**Search among crystals that contain sodium for a specified mean nearest-neighbour distance**

A mean nearest-neighbour distance of 2.14 Å, within 0.03 Å, was sought among 12 crystals that contain sodium by calculating one candidate at a time with PET-OMat-S in UPET 0.3.1. For all candidates, the mean atomic mass is known in advance, as listed below.

```
candidate           mean atomic mass (u)
NaLi7O4 (P-43m)                       11
Na3Li2Cl5 (C2/m)                      26
Na3BSe2S (Cc)                         39
NaRhO2 (Fd-3m)                        39
Na6CS (P-6m2)                         23
Na2MgSe2 (Ibam)                       46
KNa2N9 (C2/m)                         18
K3NaCr2O8 (P-3m1)                     27
NaAgB2S4 (I422)                       35
NaCu3Ru2S6 (C2/m)                     51
Na4ZnFe3As4 (Pmm2)                    52
NaAg3I4 (P-43m)                      107
```

Among crystals that contain sodium, a higher mean atomic mass has been found in earlier results to go mostly with a larger mean nearest-neighbour distance, and the choice of candidates was guided accordingly.

The calculation for NaCu3Ru2S6, taken first, gave 2.23 Å. This result is too high, so a candidate with a lower mean atomic mass was taken next: Na2MgSe2, with a mean atomic mass of 46 u. It gave 2.71 Å. For Na2MgSe2, the value departed from the target, showing that the mean atomic mass is not all that matters. The search went on. As the value exceeded the target, NaLi7O4, whose mean atomic mass is lower at 11 u, was calculated next and gave 2.04 Å. By a linear estimate from the two latest results, the target corresponds to a mean atomic mass of about 16 u. The closest remaining candidate, KNa2N9 at 18 u, yielded 1.55 Å. Against the rule of thumb, KNa2N9 led away from the target. The mean atomic mass is thus not the sole factor, and further candidates were considered. As the value fell short of the target, Na3BSe2S, whose mean atomic mass is higher at 39 u, was calculated next and gave 2.32 Å. A straight line through the last two results indicates a mean atomic mass near 34 u. Among those left, NaAgB2S4 (35 u) is nearest and gave 2.13 Å. With this, the sought crystal was found after six runs in total.